The question is which of 13 crystals of space group P4/mmm that contain oxygen has a volume per atom of 12.14 Å³, within 0.10 Å³. I calculated the volume per atom for one candidate at a time, with optB88-vdW in CP2K.

Below is the mean atomic mass of each candidate, known before the search.

```
candidate,mean atomic mass (u)
WMoO6,46.97
Ba3HfSn2O9,64.79
HfSn3O6,63.06
Sr2NbSnO6,48.29
ZrTaPb2O6,78.26
HfNbPb2O6,78.18
NaNb4O5F,44.87
SrCaHf2O6,58.07
NaLaPb2O6,67.23
KLaTi2O6,36.97
NaLaZr2O6,44.03
LuBi2ClO4,86.55
Sr2TiNbO6,41.20
```

Earlier results for crystals of space group P4/mmm that contain oxygen show that those with a higher mean atomic mass mostly have a larger volume per atom. I used that to choose among the candidates. NaNb4O5F came first. Its volume per atom is 13.07 Å³. That is too high. So the next candidate has a lower mean atomic mass: KLaTi2O6, at 36.97 u. It gives 12.11 Å³. So this is the crystal that meets 12.14 Å³.